We search 8 elemental crystals for an elastic constant C12 of 112 GPa, with a tolerance of 8 GPa, calculating one candidate at a time with vdW-DF-cx in SIESTA 5.4.2.

Earlier calculations give the volume per atom of each candidate, as listed in the table below.

```
candidate      volume per atom (Å³)
Co (fcc)                      10.52
Pt (fcc)                      15.20
Al (fcc)                      16.40
Si (P6_3/mmc)                 20.60
Au (bcc)                      17.51
Ti (bcc)                      16.79
Sn (P6_3/mmc)                 35.91
Ir (fcc)                      14.19
```

For elemental crystals, previous calculations suggest that as the volume per atom rises, the elastic constant C12 tends to fall. We choose the next candidate on that basis.

The search begins with Sn, for which the result is 29 GPa. The value lies below the target, and the next choice is therefore Si, with a smaller volume per atom of 20.60 Å³. Its result is 52 GPa. Too low. A smaller volume per atom should help, so Pt is next, with a volume per atom of 15.20 Å³. It gives 255 GPa. From a straight line through the two most recent results, we need a volume per atom of about 19.00 Å³. Au, with 17.51 Å³, is the closest of the remaining candidates and gives 162 GPa. Over four runs, no crystal matched. Taking the results and the search rule together, the volume per atom of the crystal sought ought to lie between 17.51 Å³ and 20.60 Å³. No candidate left untried has a value in that range, so the search ends here. The best result was 162 GPa, for Au.